**The biaxial strain in the (0001) plane required for a chosen band gap in ZrS2 (R-3m)**

Target: a band gap of 2.072 eV for ZrS2 (R-3m), give or take 0.005 eV. The setting to find is the biaxial strain in the (0001) plane. Calculations are done with RS-DDH in VASP. The crystal structures were relaxed beforehand with r2SCAN+D3(BJ), a different method from the one used here. The available settings are -1, -0.5, 0, +0.5 and +1 %. There are no runs at any other setting.

The first run is at 0 % and gives 2.038 eV. Too low, and one run alone gives no direction. At +0.5 % the result is 2.069 eV. That meets the target of 2.072 eV within the tolerance, which ends the search.